### Finding the share of Te replaced by S that gives TiTe2 (R3m) the wanted lattice parameter c

For TiTe2 (R3m), we search for the share of Te replaced by S that gives a lattice parameter c of 6.281 Å within 0.040 Å, calculating each setting with rVV10 in the unnamed code. Keep in mind that calculations are available only at 0, 33.3, 50, 83.3 and 100 %, so the answer has to be one of these settings.

We start at 50 % and obtain 6.822 Å. Too high. To learn which direction helps, we make a second run at 83.3 % and obtain 6.482 Å. Not far enough yet. A run further along, at 100 %, yields 6.271 Å. This meets the target of 6.281 Å within the tolerance, so no further runs are needed. Interpolated between the runs we made, the setting for exactly 6.281 Å is about 99.2 %.